### Finding the biaxial strain in the (001) plane at which ZrHf3O8 (Amm2) attains a chosen volume per atom

At what biaxial strain in the (001) plane does ZrHf3O8 (Amm2) reach a volume per atom of 11.290 Å³, within 0.020 Å³? I addressed this with a series of PBE calculations in VASP. Calculations can be carried out only at the following settings: -0.8, 0, +0.8 and +1.6 %.

The initial calculation at -0.8 % resulted in 11.162 Å³.
Given that stretching a crystal usually gives it more volume, and that the value so far was too low, the appropriate next setting was +0.8 %. At this setting I found 11.450 Å³.
A linear estimate from the last two runs places the target near -0.09 %. I therefore ran at 0 %, the closest setting available, and obtained 11.304 Å³.
This is close enough to 11.290 Å³ to fall within the tolerance, so no further runs were needed.

The table below lists all the runs described above in the order in which I carried them out.

| strain (%) | volume per atom (Å³) |
|---|---|
| -0.8 | 11.162 |
| 0.8 | 11.450 |
| 0 | 11.304 |